### Tuning the maximum atomic spin moment of MnFeAs (P-62m) by share of Fe replaced by Ru

This section searches for the share of Fe replaced by Ru that brings the maximum atomic spin moment of MnFeAs (P-62m) to 3.43 μB, within 0.03 μB. All runs use LDA in SIESTA. The calculations use crystal structures that we relax beforehand with PBE. The calculations are possible at 0, 33.3, 66.7 and 100 % and at no other setting.

The search starts at 0 %, where the result is 3.02 μB. I start at one end of the range, and the result falls short. This leaves settings on one side only. With 33.3 %, the value becomes 3.23 μB. The last two runs suggest, by a straight line, that the target lies at about 65 %. We therefore run at 66.7 %, the closest available choice, and get 3.43 μB. This lies within the tolerance of the target, so the search ends after three runs.